Target lattice parameter a of LiAlSi (half-Heusler): scan over pressure

We searched for the pressure that brought the lattice parameter a of LiAlSi (half-Heusler) to 5.73 Å, within 0.01 Å, using r2SCAN calculations in VASP. Calculations were possible only at 0, 2.5, 5, 7.5 and 10 GPa, so the search was restricted to these settings.

At 0 GPa, the first calculation gave 5.91 Å.

The next setting followed from physics: pressure usually shortens the lattice parameters. As the value was too high, we ran 2.5 GPa, which gave 5.84 Å.

A straight line through the last two runs reached the target at about 6.4 GPa. The nearest available setting was 7.5 GPa, which gave 5.73 Å.

This was within the tolerance, and the search ended there.